Finding the biaxial strain in the (0001) plane that gives TaNb4P5 (P-6m2) a chosen mean nearest-neighbour distance

We want the biaxial strain in the (0001) plane at which TaNb4P5 (P-6m2) has a mean nearest-neighbour distance of 2.5329 Å, within 0.0010 Å. To find it, runs are made with PET-MAD-S 1.6 in UPET 0.3.1. Calculations can be run only at the following settings: -2, -1, 0, +1 and +2 %.

We begin at 0 %, which gives 2.5401 Å.

As things stand the result is too high. We know that stretching a crystal usually moves its atoms apart, and this points towards -1 %. That setting gives 2.5332 Å.

This is within the tolerance of the target, and the search is complete.